Among 9 crystals that contain bismuth, a crystal with a formation energy of -0.6414 eV/atom, to within 0.0700 eV/atom, was sought. Candidates were calculated one after another with PBE+D3(BJ), using VASP.

The candidates are listed below together with their mean atomic mass, which was known in advance.

```
candidate    structure  mean atomic mass (u)
LiBiSO          P4/nmm                    66
AlGaBi2O6           R3                    61
AuBiH4O4          P2/m                    47
BiSb2I2Cl       Pmc2_1                   124
InBiSb6Te12         Pm                   129
AuBiCl4           Cmmm                    91
Bi3SbSe6           R3m                   122
Bi2As2Te5Se       P2/m                   128
Si3Bi2O9        P6_3/m                    46
```

For crystals that contain bismuth, previous results indicated that the mean atomic mass and the formation energy mostly rose together, those with a higher mean atomic mass having a higher formation energy. This informed the selection.

1. The first calculation, for BiSb2I2Cl, yielded -0.3740 eV/atom.
2. The value lay above the target, so the search moved to a lower mean atomic mass. For Bi3SbSe6, with 122 u, the calculation gave -0.3650 eV/atom.
3. Contrary to the rule of thumb, the calculation for Bi3SbSe6 led away from the target. The mean atomic mass was therefore not a complete guide. To lower the result, a candidate with a lower mean atomic mass was selected, namely AuBiCl4 (91 u). It gave -0.6591 eV/atom.

This crystal matched the target of -0.6414 eV/atom, and the search ended after three runs.